The question is at what strain along [100] under uniaxial stress the density of AgAu (P4/mmm) reaches 14.850 g/cm³, to within 0.010 g/cm³. It is answered by calculations with PBE+D3(BJ) in CP2K. We can run at -3, -1.5, 0, +1.5 and +3 % and at no other settings.

A first calculation at -1.5 % comes out at 15.007 g/cm³. Current result too high. Physically, stretching a crystal usually lowers its density. That points towards 0 %, which returns 14.938 g/cm³.

On a straight line through the last two results, the target would lie at about +1.9 %. The nearest setting to hand is +1.5 %. It gives 14.892 g/cm³. The last two runs, joined by a straight line, point to roughly +2.9 %. Running at +3 %, the nearest available, gives 14.846 g/cm³. Inside the tolerance, so no further runs are needed. Four runs in all.